Finding the pressure that gives Ga2S3 (Cc) a chosen volume per atom

I looked for the pressure at which the volume per atom of Ga2S3 (Cc) reaches 18.7 Å³, within 0.2 Å³, by calculating it with PBEsol in GPAW. Only 0, 2, 4 and 8 GPa can be used as settings.

The first run, at 0 GPa, gives 21.6 Å³. The value so far is too high. Since pressure lowers the volume per atom, I moved to 4 GPa, which gave 19.7 Å³. Drawing a straight line through the two most recent results puts the target at roughly 6.1 GPa. The nearest setting I can use is 8 GPa. It gives 18.6 Å³. That is close enough to the target of 18.7 Å³, and no further runs were needed.